The task is to find which of 11 films with (10-10) faces has a work function of 4.641 eV, to within 0.070 eV. We work through the candidates one by one. The calculations use PBEsol in GPAW.

The table below lists the mean nearest-neighbour distance of each candidate. These values come from earlier calculations.

\begin{tabular}{lrrr}
\hline
candidate & crystal structure & film & mean nearest-neighbour distance (Å) \\
\hline
CoCu(10-10) & NiAs type & 4.3 Å & 2.37 \\
V3P2Se(10-10) & – & 8 Å, Se at the surface & 2.34 \\
Hf(10-10) & hcp & 5.5 Å & 2.97 \\
Cu(10-10) & hcp & 8.7 Å & 2.49 \\
TiGaNi(10-10) & P-62m & 5.8 Å & 2.46 \\
WMoGe2(10-10) & P-3m1 & 8.2 Å & 2.50 \\
ZrTaNbP3(10-10) & – & 10 Å, Zr at the surface & 2.53 \\
Li2Mg3Au(10-10) & P-3m1 & 16.1 Å & 2.77 \\
AuS(10-10) & – & 10 Å, S at the surface & 2.37 \\
FeCo(10-10) & R-3m & 5.7 Å & 2.39 \\
KSnAs(10-10) & P6\_3mc & 10.7 Å & 2.87 \\
\hline
\end{tabular}

For films with (10-10) faces, earlier results show that the mean nearest-neighbour distance and the work function mostly move in opposite ways. So a larger mean nearest-neighbour distance points to a smaller work function. I chose candidates with this in mind.

For AuS(10-10), the first candidate, we get 5.651 eV. The result is above the target. The next candidate should have a larger mean nearest-neighbour distance. We choose Li2Mg3Au(10-10), at 2.77 Å. It gives 3.199 eV. A straight line through the last two results puts the target at a mean nearest-neighbour distance of about 2.53 Å. Of the crystals left, ZrTaNbP3(10-10) comes closest, at 2.53 Å. It gives 3.593 eV. That value is too low. We move to a smaller mean nearest-neighbour distance and take FeCo(10-10), whose mean nearest-neighbour distance is 2.39 Å. The result is 4.647 eV. This is within the tolerance. So this crystal is the one, found after four runs.